Aim: find the biaxial strain in the (001) plane at which Pd2As (Cmc2_1) has a density of 10.809 g/cm³, within 0.010 g/cm³, using PBEsol in VASP 6.6.1. The only available settings are -3.6, -2.4, -1.2 and 0 %.

The first run, at 0 %, gives 10.529 g/cm³. The current result is too low. This points to -2.4 %, because stretching a crystal usually lowers its density, and the run at -2.4 % gives 10.730 g/cm³.

Drawing a straight line through the last two results puts the target near -3.3 %. The closest available setting is -3.6 %, which gives 10.808 g/cm³. The result is within tolerance, which ends the search after three runs.